Thickness of a film with (010) faces as a control on the band gap of SrN6 (Fddd)

At which thickness of a film with (010) faces would the band gap of SrN6 (Fddd) come to 3.84 eV, within 0.02 eV? We answered this with r2SCAN runs in the unnamed code. The search was limited to the settings for which runs were possible, namely 5.7, 8.6, 11.5 and 14.4 Å.

The search began at 8.6 Å, with a result of 3.93 eV.

Too high, with no direction known from one run: the next run was at 14.4 Å and gave 3.85 eV.

The value was within the tolerance, which ended the search.